### Searching crystals of space group P-3m1 for a chosen elastic constant C13

Out of 16 crystals of space group P-3m1, one with an elastic constant C13 of 172.11 GPa is sought, within 6.00 GPa. Each candidate is calculated in turn with PET-OMAD-S in UPET. The table below gives the mean nearest-neighbour distance of every candidate, taken from earlier calculations.

```
candidate	mean nearest-neighbour distance (Å)
Sc3C2Cl	2.33
BaCd2As2	2.84
AlIn2As3	2.72
Al2CuRu3	2.54
Sc3Ge2Cl	2.68
GeSn2S3	2.78
WMoN2	2.17
Sc3Si2Cl	2.66
In3Te2S	2.93
Ta3WN4	2.20
Zn2PbN2	2.20
Al3AsP2	2.52
Lu2ScIn9	3.16
Sr2CaBi2	3.32
Hf4Mo2CN5	2.18
La2ScGa9	2.87
```

Earlier results for crystals of space group P-3m1 show that those with a larger mean nearest-neighbour distance mostly have a lower elastic constant C13. This guides the choice of the next candidate.

The search starts with Al3AsP2, which gives 71.59 GPa. The value lies below the target, so the next candidate needs a smaller mean nearest-neighbour distance. WMoN2, with 2.17 Å, gives 241.70 GPa. By a linear estimate from the last two results, the target lies near a mean nearest-neighbour distance of 2.31 Å. The closest candidate left is Sc3C2Cl (2.33 Å). It gives 43.91 GPa. The result is below the target. A crystal with a smaller mean nearest-neighbour distance is next, Hf4Mo2CN5 at 2.18 Å, and it gives 182.16 GPa. The result is above the target. A crystal with a larger mean nearest-neighbour distance is next, Ta3WN4 at 2.20 Å, and it gives 172.15 GPa. This is the crystal the search was aiming for.